This search looks for a crystal with a minimum direct gap of 5.3 eV, within 0.1 eV, among 12 crystals that contain germanium. The minimum direct gap is calculated with PBE in Quantum ESPRESSO, one candidate at a time. The structures used here come from a prior relaxation with r2SCAN.

The table below gives the known mean atomic mass of each candidate.

\begin{tabular}{lrr}
\hline
candidate & structure & mean atomic mass (u) \\
\hline
SiGe & P-6m2 & 50.4 \\
Si3GeO8 & P-4 & 23.7 \\
Ge2Sb2S5 & Cm & 61.0 \\
CsGeI2Br & P4/mmm & 107.8 \\
GeSnSeS & R3m & 75.6 \\
CdGe2SnO7 & C2 & 44.4 \\
Ge5SnN8 & R-3m & 42.4 \\
ZnGeAs2 & I-42d & 72.0 \\
SiGeSn2O8 & I-4 & 38.8 \\
Tl6SiGeF14 & Cmmm & 72.4 \\
SiGeN2O & Cc & 28.9 \\
Si3Ge & Cmcm & 39.2 \\
\hline
\end{tabular}

In earlier results for crystals that contain germanium, the mean atomic mass and the minimum direct gap mostly move in opposite directions. Candidates with a higher mean atomic mass are therefore expected to have a smaller minimum direct gap. This guides the choice.

The search begins with SiGe, which gives a minimum direct gap of 0.5 eV. The target is higher than this result. The next choice is Si3GeO8, whose mean atomic mass is lower, at 23.7 u. It gives 5.3 eV. This crystal is the one that was looked for. The search ends here.